Our goal was a lattice parameter a of 5.19 Å, within 0.01 Å, for Ba6GaBiO2 (P4/mmm). The question was which share of Ba replaced by Sr gave this, and we found out by calculation with PBE in the unnamed plane-wave code. We restricted ourselves to 0, 16.7, 50, 83.3 and 100 %, because no calculations could be carried out at any other setting.

Our first run was at 0 %. It gave 5.47 Å. We had started at one end of the range, and the result there was already too high. Because no setting lay further out on that side, the search could only continue in the other direction. The next run used 50 % and returned 5.32 Å. From the last two points, a straight line gave about 93 % for the target. The nearest available setting was 100 %. It gave 5.17 Å. Since the target fell between the values at 50 % and 100 %, the next run was at 83.3 %, in between. The result was 5.19 Å. This met the target of 5.19 Å within the tolerance, so we stopped.